### Identifying a crystal of specified density among crystals of three elements

Calculations with HSE03, performed in the unnamed plane-wave code for one candidate at a time, are used to find which of 10 crystals of three elements has a density of 7.602 g/cm³ to within 0.200 g/cm³.

The candidates are listed below together with their mean atomic mass, which is known beforehand.

```
candidate         mean atomic mass (u)
ZnSiO3 (R-3)                      28.3
InCuSn (R-3m)                     99.0
HfW2N (Cmmm)                     140.0
InCd2N (R-3m)                     88.4
HfMo2N (Cmmm)                     96.1
ZrTi3C4 (Cmmm)                    35.4
Mg2InN (R-3m)                     44.4
Al3Ni2Rh (P-3m1)                  50.2
NiPd5C2 (C2)                      76.9
CuAgSn (R-3m)                     96.7
```

In earlier results for crystals of three elements, the crystals with a higher mean atomic mass mostly also have a higher density. The search makes use of this. The first calculation, for CuAgSn, gives 8.161 g/cm³. As the result exceeds the target, the next candidate should have a lower mean atomic mass. InCd2N, at 88.4 u, is chosen and yields 7.682 g/cm³. It is thus the crystal that was sought, and the search ends here.